To find the strain along [111] under uniaxial stress that gives BP (zinc blende) a volume per atom of 11.628 Å³ (within 0.020 Å³), I ran a series of PBE calculations in the unnamed plane-wave code. Only the following settings can be run: -1.5, 0, +1.5 and +3 %.

Starting at 0 %, the calculation gives 11.762 Å³. The value so far is too high. Since stretching a crystal usually gives it more volume, the next setting to try is −1.5 %, which gives 11.618 Å³. That counts as a match for the target, and the search is finished after two runs.